### Adjusting biaxial strain in the (100) plane to set the density of Al2Ru (Fddd)

Calculations with HSEsol in VASP were used to find the biaxial strain in the (100) plane that brings the density of Al2Ru (Fddd) to 6.35 g/cm³ within 0.01 g/cm³. Within this data set, the setting takes the values -1, -0.5, 0, +0.5 and +1 % only.

A first run was made at 0 %. It gives 6.40 g/cm³.

The value obtained so far is too high, and stretching a crystal usually lowers its density. The search therefore moved to +1 %, where the result is 6.31 g/cm³.

Drawing a straight line through the last two points places the target at about +0.56 %. The run at +0.5 %, the nearest available setting, gives 6.35 g/cm³.

With this result inside the tolerance, the search is complete. It required three runs.